For BaLiAs (P-6m2), the task is to tune the biaxial strain in the (0001) plane until the maximum zone-centre phonon frequency without LO shift is 399.04 cm⁻¹ to within 4.00 cm⁻¹. The calculations were done with PBEsol in Quantum ESPRESSO. The calculations can only be done at -2.4, -1.2, 0, +1.2 and +2.4 %. Any answer has to come from that set.

The first run, at +2.4 %, gives 326.73 cm⁻¹. Since the first run used an extreme setting and its value was too low, the search can only move one way from there. The next run, with +1.2 %, gave 343.29 cm⁻¹.

Going by a straight line through the previous two points, the target should be near −2.8 %. At −2.4 %, the nearest setting on offer, the result is 397.36 cm⁻¹. That's within the tolerance, so the search is done.

All of the runs mentioned so far are collected here, oldest first:

```
strain (%)	max. phonon at Γ, no LO shift (cm⁻¹)
2.4	326.73
1.2	343.29
-2.4	397.36
```